The question: which of 11 crystals that contain aluminium has a band gap of 6.2 eV, within 0.1 eV? We calculate the band gap with LDA in GPAW, one candidate at a time. The geometries come from an earlier relaxation with PBE. The table below gives the mean atomic mass of each candidate, which is known beforehand.

| candidate | structure | mean atomic mass (u) |
|---|---|---|
| BaAl2PbO6 | R32 | 49.45 |
| YAlInN3 | P3m1 | 45.45 |
| AlGa3Sb3P | P3m1 | 79.05 |
| Al2Ga3SbN6 | Cm | 39.08 |
| YAlBN3 | P3m1 | 28.12 |
| VAlO4 | I-4m2 | 23.65 |
| LaYAl2O6 | P-3m1 | 37.78 |
| MgMn6Al2GaAs3 | P-6m2 | 54.03 |
| AlNiIrRu | R3m | 94.74 |
| Al2Ga2As2PN | Cm | 48.53 |
| LiAlF4 | R-3m | 18.32 |

Earlier results give a guide for crystals that contain aluminium: when the mean atomic mass is higher, the band gap is mostly smaller. The first candidate, LaYAl2O6, comes out at 3.3 eV. Too low, so we move to a lower mean atomic mass and try LiAlF4 (18.32 u), which gives 6.2 eV. So this is the crystal we wanted, and the search ends here.